There are 12 crystals of two elements to choose from. We want a bulk modulus of 78.12 GPa, with a tolerance of 5.00 GPa. CP2K 2026.2 computes one candidate at a time with LDA.

The volume per atom of every candidate is known from earlier calculations. It is shown below.

```
candidate	structure	volume per atom (Å³)
InP	WC type	20.697
ZrSe2	P2_1/c	22.212
MgB2	P6/mmm	9.363
Si3C5	P-43m	8.895
Se3S	Im-3m	20.119
InP	NiAs type	20.350
Ge7C	P-43m	18.855
CuO	zinc blende	10.837
GeC	wurtzite	11.430
SiSn	wurtzite	25.860
GaN	wurtzite	11.222
Al2Ni	antifluorite	14.291
```

For crystals of two elements, volumes per atom and bulk moduli mostly move in opposite directions in earlier results. So a larger volume per atom points to a lower bulk modulus. The choice follows this rule.

The first calculation is for InP (NiAs type). It yields 86.54 GPa. The result lies above the target. So we move to a larger volume per atom. InP (WC type), with 20.697 Å³, gives 77.72 GPa. This crystal is the one we were looking for. The search ends.